For BaTi2PbO6 (Amm2), the biaxial strain in the (001) plane giving a band gap of 2.299 eV, within 0.005 eV, was sought. The runs used PBE in GPAW. The calculations used structures previously relaxed with PBEsol. Runs were available for -1.5, -0.75, 0, +0.75 and +1.5 %, and only for these.

At −1.5 %, the starting point, the result was 2.223 eV. Next came −0.75 %, which gave 2.255 eV. It was chosen because the first run, made at an extreme setting, had given a value that was too low, leaving settings on one side only. From the last two runs, a linear estimate placed the target near +0.28 %. Since 0 % was the closest available setting, it was used, giving 2.284 eV. The step had been in the right direction but too short. The next run, at +0.75 %, went further and gave 2.309 eV. No setting met the tolerance. The target of 2.299 eV lay between the results for the neighbouring settings 0 % and +0.75 %, but neither was close enough. The closest was +0.75 %, with 2.309 eV, and a straight line between the two results reached the target at about +0.45 %.